Screening crystals that contain sulfur for a target density

We search 16 crystals that contain sulfur for a crystal whose density is 5.844 g/cm³ to within 0.200 g/cm³. Each candidate is calculated separately with WC, using SIESTA 5.4.2.

For all candidates, the mean atomic mass is known in advance:

```
candidate   structure  mean atomic mass (u)
CuAsS2           P3m1                 50.65
TaCu3S4         P-43m                 62.48
Ta2S5          I4/mmm                 74.60
KYHf2S6          Amm2                 67.73
SnPbTeS           R3m                121.39
ZnPbSeS           R3m                 95.90
Zn3Cd2SeS4        R3m                 62.82
Pb4SeS3         Pm-3m                125.49
Ba2SO            R-3m                 80.68
ZrSO           P4/nmm                 46.43
Mg8Se3S5         P3m1                 36.98
SnPb3Se2S2       Pmm2                120.30
Be3Hg2SeS4        R3m                 63.54
LuS         rock salt                103.52
Be3HgSeS3        P3m1                 50.35
RbYS2            R-3m                 59.62
```

For crystals that contain sulfur, earlier results suggest that the density is mostly higher where the mean atomic mass is higher. We use this as a guide.

We start with Ba2SO, which gives 5.202 g/cm³. Since the result is below the target, the next candidate should have a higher mean atomic mass. We choose LuS (103.52 u), which gives 9.128 g/cm³. The result is too high. Going to a lower mean atomic mass leads us to ZnPbSeS (mean atomic mass 95.90 u), with a result of 5.939 g/cm³. This matches the target of 5.844 g/cm³ within the tolerance, so this crystal is the one we were looking for, found after three runs.